One candidate at a time, MACE-MPA-0 calculations in MACE give the elastic constant C11 of 11 crystals of four elements, until one reaches 439.48 GPa within 20.00 GPa. The volume per atom of each candidate is known from earlier calculations:

```
candidate   structure  volume per atom (Å³)
ZnCrFeCo        F-43m                12.592
ZrTaNb2N4        P3m1                11.114
NdCoAuSi3       P-6m2                16.663
MgZn2Cu2O5        R3m                12.152
YZnAlPd         F-43m                18.424
CaCu2SnSe4        I-4                26.548
AlAgSnTe4         I-4                34.736
HfWCN             R3m                11.054
TaVSiC            R3m                13.011
Zn4Te2SeS         R3m                25.934
LaLu2YO6        P-3m1                15.480
```

Among crystals of four elements, a larger volume per atom has mostly gone with a lower elastic constant C11 in earlier results. The search uses this as a guide.

First, LaLu2YO6 is calculated: 231.41 GPa. Too low, so we move to a smaller volume per atom: HfWCN, with 11.054 Å³, gives 434.55 GPa. The result meets the target of 439.48 GPa within tolerance, and the search ends with this crystal after two runs.